The aim here is to find the biaxial strain in the (001) plane at which HfO2 (Pnma) has a minimum direct gap of 4.95 eV to within 0.01 eV. We address this with G0W0@r2SCAN in VASP 6.6.1. The geometries used throughout were relaxed beforehand with r2SCAN, a different method from the one used for the properties. Runs are available at -2.4, -1.2, 0, +1.2 and +2.4 % and at no other settings.

Our first calculation was done at 0 %. It yields 4.89 eV.
The result is below the target, but from one run the direction to take is unclear. A run at -1.2 % gives 4.86 eV.
Following a straight line through the two most recent runs, we expect the target around +2.4 %. At +2.4 %, the nearest available setting, we obtain 4.95 eV.
This is within the tolerance of the target value, so the search ends here after three runs.